Which of 9 films that contain aluminium has an electron affinity of 5.23 eV, give or take 0.03 eV? To answer this, we calculate the electron affinity of one candidate after another, using LDA in GPAW 26.7.0. The structures entering these calculations come from an earlier relaxation with HSE06. For every candidate the band gap is known from earlier calculations, and the table below summarises these values.

| candidate | crystal structure | film | band gap (eV) |
|---|---|---|---|
| AlWO4(110) | C2/m | 14.5 Å | 0.72 |
| AlSiP3(001) | Pnma | 12.1 Å | 0.41 |
| CaAl2O4(010) | P2_1/m | 9.4 Å | 4.03 |
| ZnAlSbTe(11-20) | R3m | 6.5 Å | 0.66 |
| SrAlGaSe4(101) | P4/nbm | 12.0 Å | 1.81 |
| ZnAlPS(11-20) | R3m | 5.7 Å | 1.14 |
| AlGa2As2P(010) | Imm2 | 5.9 Å | 0.38 |
| AlBPN(11-20) | P3m1 | 4.7 Å | 1.37 |
| InAlN2(100) | Pna2_1 | 8.6 Å | 1.06 |

Since earlier results for films that contain aluminium show that those with a larger band gap mostly have a smaller electron affinity, we let the band gap guide our choice.

Our first choice is SrAlGaSe4(101). Its electron affinity is 4.16 eV. That falls short of the target, so we move to ZnAlSbTe(11-20), which has a smaller band gap of 0.66 eV. The calculation gives 4.59 eV. Too low. A crystal with a smaller band gap should bring us closer, so we try AlGa2As2P(010) with 0.38 eV, which gives 5.24 eV. The search among the crystals is complete, since this one meets the target of 5.23 eV.